Task: find the share of O replaced by N at which the gap between filled and empty levels of AlGaO3 (Cm) reaches 1.479 eV, within 0.400 eV. Calculations use LDA in SIESTA. All structures were first relaxed with PBE and then used as input. Runs can only be made at the following settings: 0, 5.56, 8.33 and 16.67 %.

At 0 %, the first calculation yields 2.766 eV. With 5.56 %, the next run gives 0.749 eV. This follows from the first run, which used the outermost setting and returned a value that was too high, so only one side of the range was left to search. The target of 1.479 eV lies between the results for 0 % and 5.56 %, which are neighbouring settings, but neither result falls within tolerance. The closest is 5.56 %, at 0.749 eV. Linear interpolation between the two reaches the target at about 3.5 %. The search ends without a matching setting.